The question is which of 17 films that contain gallium has a minimum direct gap of 2.213 eV, within 0.060 eV. The minimum direct gap is calculated for one candidate at a time with PBEsol in VASP 6.6.1. The mean nearest-neighbour distance of each candidate is known from earlier calculations and is listed below.

| candidate | crystal structure | film | mean nearest-neighbour distance (Å) |
|---|---|---|---|
| AlGa4P5(11-20) | R3m | 7.7 Å | 2.332 |
| Ga2InP3(11-20) | P3m1 | 7.9 Å | 2.362 |
| AlGaS3(100) | C2/m | 7.6 Å | 2.278 |
| AlGa2AsP2(010) | Imm2 | 7.8 Å | 2.354 |
| Al2GaInP4(11-20) | P3m1 | 5.9 Å | 2.356 |
| Ga2InAs2P(100) | Imm2 | 6.1 Å | 2.441 |
| Ga3As2P(010) | Imm2 | 11.8 Å | 2.380 |
| Ga5As2P3(100) | C2 | 8.7 Å | 2.418 |
| GaAgO2(11-20) | R-3m | 9.0 Å | 1.957 |
| GaInAs2(11-20) | R3m | 8.3 Å | 2.488 |
| Al2GaSb3(100) | Imm2 | 8.7 Å | 2.652 |
| GaP(10-10) | wurtzite | 13.3 Å | 2.321 |
| ScGaO3(001) | Pnma | 10.0 Å | 1.970 |
| GaN(110) | zinc blende | 9.6 Å | 1.903 |
| Ga3SbAsP(010) | Cm | 8.1 Å | 2.405 |
| Al2Ga2SbAsP2(010) | Cm | 4.0 Å | 2.353 |
| Ga2O3(100) | – | 12 Å, Ga at the surface | 1.867 |

Earlier results for films that contain gallium show that those with a larger mean nearest-neighbour distance mostly have a smaller minimum direct gap. This guides the choice of the next candidate. Starting with Ga2InAs2P(100), the minimum direct gap is 0.815 eV. The value falls short, so I move to GaN(110), where the mean nearest-neighbour distance is smaller (1.903 Å). It gives 1.661 eV. Below target. The next choice is Ga2O3(100), with a smaller mean nearest-neighbour distance of 1.867 Å, giving 2.208 eV. With this, the crystal that meets the target of 2.213 eV is found, and the search ends.